## Search for the share of Nb replaced by Zn at which NbN (WC type) reaches a set density of states near the Fermi level

At which share of Nb replaced by Zn does the density of states near the Fermi level of NbN (WC type) come to 0.43 states/eV per atom, within 0.01 states/eV per atom? I settle this with MS-PBEl calculations in VASP. For the structures, I used those obtained earlier by relaxation with r2SCAN. I can run the calculations only at the following settings: 0, 5.56, 12.5 and 25 %.

Run 1 is at 5.56 %. It gives 0.23 states/eV per atom. With the value below the target and only one run done, I probe at 25 %. The result is 0.43 states/eV per atom. This is close enough to 0.43 states/eV per atom, so no further run is needed.